The task is to find, among 10 crystals of space group Immm that contain nitrogen, a crystal whose shear modulus is 129.47 GPa to within 2.00 GPa. The shear modulus is computed with PBEsol in Quantum ESPRESSO 7.5, one crystal after another.

The volume per atom of every candidate is already known from previous calculations. The values are collected here:

```
candidate  volume per atom (Å³)
Sc2InN3                    11.6
Y2ScN3                     13.3
Y2InN3                     13.8
Hf2SeN2                    17.3
Y2Sc3N5                    12.4
ScIn2N3                    12.1
YSc2N3                     12.2
Sc2GaN3                    10.6
YIn2N3                     13.1
Al2GaN3                     8.7
```

Among crystals of space group Immm that contain nitrogen, a larger volume per atom has so far mostly gone with a lower shear modulus. This guides the choice of the next candidate. The first candidate is Sc2InN3, and its shear modulus comes out as 125.80 GPa. As the value falls short of the target, the next candidate is chosen with a smaller volume per atom. This is Sc2GaN3 (10.6 Å³), which yields 128.59 GPa. This crystal matches the target of 129.47 GPa, and the search ends after two runs.